Which biaxial strain in the (010) plane gives In4AsN3 (Amm2) a density of 6.229 g/cm³, within 0.010 g/cm³? To find out, we calculate the density with GFN1-xTB in tblite at several settings. The choice is restricted to -2, -1, 0, +1 and +2 %, since these are the only settings at which a run can be made.

Starting at 0 %, we find 6.165 g/cm³. So far the value is too low. Physics gives a clear hint here: stretching a crystal usually lowers its density. Following that hint, we move to -1 % and obtain 6.223 g/cm³. This is within the tolerance, and the search ends here after two runs.